### Matching a target energy above the bulk within a set of sheets that contain sulfur

Objective: one of 10 sheets that contain sulfur with an energy above the bulk of 0.572 J/m², to within 0.010 J/m². Method: PBE+D3(BJ) in VASP, one candidate per run. The mean nearest-neighbour distance of the candidates, known from previous calculations, is listed below.

| candidate | form | mean nearest-neighbour distance (Å) |
|---|---|---|
| HfSn2SeS5 | single layer | 2.5677 |
| TaInSe2S2 | 3 layers | 2.5232 |
| HfSnSeS3 | 2 layers | 2.5698 |
| VMo2Se2S4 | single layer | 2.3963 |
| W5Se4S6 | single layer | 2.4402 |
| W3Se2S4 | single layer | 2.4369 |
| VCrS4 | single layer | 2.3217 |
| Hf3Te3Se2S | single layer | 2.6912 |
| Hf2Se3S | 2 layers | 2.6143 |
| NbW3Se4S4 | single layer | 2.4607 |

The selection is guided by earlier results for sheets that contain sulfur: in these, the energy above the bulk mostly falls as the mean nearest-neighbour distance rises. Starting with W5Se4S6, the energy above the bulk is 0.545 J/m². The value falls short of the target. VMo2Se2S4, whose mean nearest-neighbour distance is smaller at 2.3963 Å, is calculated next. It gives 0.608 J/m². A straight line through the last two results places the target at a mean nearest-neighbour distance of about 2.4214 Å. The closest remaining candidate is W3Se2S4 (2.4369 Å), which gives 0.570 J/m². This is the crystal that was sought, and the search ends.